# Tuning the volume per atom of ZrWSi2 (Pmmm) by pressure

Goal: a volume per atom of 16.001 Å³ for ZrWSi2 (Pmmm), within 0.040 Å³, set by pressure. All runs are r2SCAN calculations in VASP. Permitted settings for the runs are 0, 3, 6 and 9 GPa. Intermediate values are not available.

Starting at 9 GPa gives 15.236 Å³. The value is too low. Since pressure lowers the volume per atom, the next run uses 6 GPa, which gives 15.476 Å³. From a straight line through the last two points, the target lies near −0.6 GPa. At 0 GPa, the nearest setting, the result is 16.020 Å³. The result lies within the tolerance, and no further runs are needed.

For reference, the runs described above are tabulated below in chronological order.

| pressure (GPa) | volume per atom (Å³) |
|---|---|
| 9 | 15.236 |
| 6 | 15.476 |
| 0 | 16.020 |